Screening crystals of space group R-3 for a target formation energy

The task is to find, among 13 crystals of space group R-3, one whose formation energy is -2.2491 eV/atom to within 0.0800 eV/atom. Each candidate is calculated separately with r2SCAN+rVV10 in VASP 6.6.1. The table below lists the mean nearest-neighbour distance of every candidate, taken from earlier calculations.

```
candidate  mean nearest-neighbour distance (Å)
Na2NbSbO6                               2.0441
CrSiSe3                                 2.3378
Si3SnO6                                 1.8338
Li2VSbO6                                1.8953
AlPSe3                                  2.3941
PbPTe3                                  2.5795
CrSiTe3                                 2.5255
CrSiS3                                  2.2058
Mn3WO6                                  1.9668
Li2SbPO6                                1.7735
Ge2O3                                   1.9040
CaTiO3                                  1.9671
CoPSe3                                  2.3264
```

For crystals of space group R-3, earlier results show that mean nearest-neighbour distance and formation energy mostly rise together: a larger mean nearest-neighbour distance usually means a higher formation energy. The choice follows from this.

1. The search starts with CaTiO3, which gives -3.4720 eV/atom.
2. To bring the value up, we pick a crystal whose mean nearest-neighbour distance is larger: CoPSe3, at 2.3264 Å. The result is -0.1867 eV/atom.
3. A straight line through the last two results puts the target at a mean nearest-neighbour distance of about 2.1008 Å. Among the remaining candidates, Na2NbSbO6 comes nearest, with 2.0441 Å, and gives -2.2931 eV/atom.

This is the crystal we were looking for, so the search ends here.